Picking one of the films that contain oxygen by its ionisation energy

Among 14 films that contain oxygen, we look for an ionisation energy of 8.82 eV. Anything within 0.10 eV will do. The ionisation energy comes from HSE06@PBE calculations in GPAW, done for one candidate after another. The crystal structures were relaxed beforehand, with r2SCAN. We already know the band gap of every candidate from earlier calculations. Here they are.

| candidate | crystal structure | film | band gap (eV) |
|---|---|---|---|
| In2O3(0001) | R-3c | 9.7 Å | 2.80 |
| Ca2PbO4(010) | Pbam | 14.6 Å | 2.81 |
| TaAlO4(100) | C2/m | 17.4 Å | 5.70 |
| La2O3(0001) | P-3m1 | 18.1 Å | 5.62 |
| PbSbAsO6(11-20) | P312 | 5.2 Å | 4.69 |
| CsRbO2(100) | Imm2 | 6.3 Å | 2.11 |
| MgGeO3(001) | Pnma | 9.9 Å | 3.59 |
| GaAgO2(11-20) | R-3m | 9.0 Å | 1.94 |
| Hf2N2O(101) | I4/mmm | 7.4 Å | 3.85 |
| YNbO4(001) | P2/c | 7.9 Å | 5.62 |
| Ta2O5(010) | Cmmm | 19.5 Å | 2.83 |
| SnSiO4(110) | C222_1 | 5.1 Å | 4.52 |
| Si2N2O(010) | Cmc2_1 | 5.5 Å | 4.09 |
| SnO2(001) | Fd-3m | 11.2 Å | 2.65 |

In earlier results for films that contain oxygen, band gap and ionisation energy mostly rise together. So we pick candidates by their band gap. Candidate one is La2O3(0001), with a result of 6.58 eV. To bring the value up, the next candidate has a larger band gap: TaAlO4(100) (5.70 eV). The result is 8.80 eV. We have found the crystal we were looking for. The search is over.